The biaxial strain in the (0001) plane at which Mo2TeSeS2 (P3m1) reaches the maximum zone-centre phonon frequency without LO shift I was after

Using rev-vdW-DF2 in VASP, I looked for the biaxial strain in the (0001) plane at which the maximum zone-centre phonon frequency without LO shift of Mo2TeSeS2 (P3m1) equals 428.8 cm⁻¹ to within 0.6 cm⁻¹. The settings available to me were limited to -3, -2, -1 and 0 %.

I started at -3 % and got 432.8 cm⁻¹. At the edge of the available range, the first setting gives a value above the target. The search is thus restricted to one side. Setting -1 % is tried next and yields 424.6 cm⁻¹.

A straight line through the last two runs reaches the target at about -2.0 %. The nearest setting available is -2 %, and it gives 428.8 cm⁻¹. This falls within the tolerance, and I stopped there.

The table below lists every run I have just described, in the order in which I carried them out.

```
strain (%),"max. phonon at Γ, no LO shift (cm⁻¹)"
-3,432.8
-1,424.6
-2,428.8
```